This section determines the biaxial strain in the (100) plane at which the density of Si10GeSn (Cm) reaches 3.010 g/cm³, within 0.008 g/cm³. The answer is obtained from MACE-MPA-0 calculations in MACE. The available runs are restricted to the settings -3, -2, -1 and 0 %.

Starting at 0 %, the calculation returns 2.991 g/cm³.

It is known that stretching a crystal usually lowers its density. With the present value too low, the appropriate next setting is −1 %, and it gives 3.033 g/cm³.

Neither −1 % nor 0 %, which are neighbours among the available settings, gives a result within the tolerance, although the target of 3.010 g/cm³ lies between them. The nearest is 0 % with 2.991 g/cm³. Interpolating linearly, the target would be reached at about −0.5 %.